Matching a required minimum direct gap within a set of crystals of space group Pnma

The task was to find which of 9 crystals of space group Pnma has a minimum direct gap of 3.714 eV, within 0.100 eV. The minimum direct gap was calculated for one candidate at a time with PBEsol in CP2K 2026.2. Structural relaxation had been done separately, with r2SCAN.

Known values of the mean atomic mass for the candidates are tabulated below.

```json
[
  {"candidate": "BaGaBO4", "mean atomic mass (u)": 40},
  {"candidate": "SrGaBO4", "mean atomic mass (u)": 33},
  {"candidate": "SrZrO3", "mean atomic mass (u)": 45},
  {"candidate": "Al2SiO5", "mean atomic mass (u)": 20},
  {"candidate": "CsBaI3", "mean atomic mass (u)": 130},
  {"candidate": "In2O3", "mean atomic mass (u)": 56},
  {"candidate": "LaInO3", "mean atomic mass (u)": 60},
  {"candidate": "LaInSe3", "mean atomic mass (u)": 98},
  {"candidate": "CuAgS", "mean atomic mass (u)": 68}
]
```

The candidates were ordered using a trend found in earlier results for crystals of space group Pnma: those with a higher mean atomic mass mostly had a smaller minimum direct gap.

The search started with BaGaBO4, which gave 3.611 eV. With the result too low, the search moved to a lower mean atomic mass: SrGaBO4 (33 u), which gave 3.703 eV. The result met the target of 3.714 eV within the tolerance, so this was the crystal being sought.